This section describes how I searched 12 crystals that contain cadmium for a transverse speed of sound of 2.67 km/s (within 0.04 km/s), computing the transverse speed of sound for each candidate in turn with r2SCAN in the unnamed plane-wave code. The mean atomic mass of each candidate is already known and is listed in the following table.

```
candidate,mean atomic mass (u)
ZnCdHgO3 (C2/m),71.1
Ga2CdS4 (I-4),54.3
MgCd3Se2S2 (Cmm2),72.9
BeCd5Se3S3 (P3m1),75.3
GaCd3C (Pm-3m),83.8
ZnCd3O4 (Pm-3m),58.3
CdCO3 (R-3c),34.5
ZnCdSn2As2P2 (P1),78.4
CaCd (CsCl type),76.2
Mg2ZnCdO4 (Amm2),36.3
ZnCd5Se3S3 (P3m1),80.0
CsCd4P3 (R-3m),84.4
```

Earlier results for crystals that contain cadmium show that those with a higher mean atomic mass mostly have a lower transverse speed of sound. I used this to guide the choice of the next candidate.

The first candidate is Mg2ZnCdO4, whose transverse speed of sound comes out as 2.56 km/s.

The value is below the target. Moving to a lower mean atomic mass, I calculated CdCO3, whose mean atomic mass is 34.5 u, and found 2.69 km/s.

This crystal is therefore the one I was looking for.